Which of 9 crystals of two elements has a band gap of 1.670 eV, to within 0.100 eV? We calculate the band gap for one candidate at a time, using HSE06@PBE in GPAW 26.7.0. Before these calculations, the crystal structures were relaxed with a different method, r2SCAN+D3(BJ).

We can make use of the mean atomic mass, which is known for every candidate and given in this table.

| candidate | mean atomic mass (u) |
|---|---|
| GaTe (R3m) | 98.7 |
| ZrS2 (CdI2 type) | 51.8 |
| H2O (I4_1/amd) | 6.0 |
| SiS2 (P4_2/nmc) | 30.7 |
| CdCl2 (R-3m) | 61.1 |
| WSe3 (P4/mbm) | 105.2 |
| SiC (P6_3/mmc) | 20.0 |
| SnO (Pmn2_1) | 67.4 |
| GeSe2 (C2/c) | 76.9 |

In earlier results for crystals of two elements, the mean atomic mass and the band gap mostly move in opposite directions, with a higher mean atomic mass going with a smaller band gap. This tells us which candidate to pick.

First, SnO: the calculation gives 2.077 eV. The result is above the target, so the next candidate should have a higher mean atomic mass. We choose GaTe, with 98.7 u, and get 0.861 eV. A straight line through the last two results puts the target at a mean atomic mass of about 77.9 u. Of the crystals left, GeSe2 comes nearest, with 76.9 u, and it gives 1.866 eV. Let us take stock after three runs. The results and the rule we followed both point to mean atomic mass between 76.9 u and 98.7 u for the crystal we are looking for. Unfortunately, no untried candidate lies in that window, and so we stop. For the record, GeSe2 came closest, with 1.866 eV.